How the biaxial strain in the (111) plane can be chosen to give GaSb (zinc blende) a set mean nearest-neighbour distance

The question for GaSb (zinc blende) is this: at which biaxial strain in the (111) plane does its mean nearest-neighbour distance come to 2.640 Å, within 0.001 Å? Calculations with CHGNet 0.3.0+D3(BJ) in the chgnet package will tell us. Here the choice is limited: a run can be performed at -4.5, -3, -1.5 and 0 %, and at no other setting.

The search opens with a run at −4.5 %, which gives 2.619 Å. So far the result is too low. Physics tells us that stretching a crystal usually moves its atoms apart, and following that hint we move to −1.5 %, where the value comes out at 2.635 Å. If we draw a straight line through the last two results, it meets the target at roughly −0.6 %. We therefore run at 0 %, the closest setting available, and obtain 2.639 Å. That falls within the tolerance, so no further runs are needed, and the search is complete after three runs.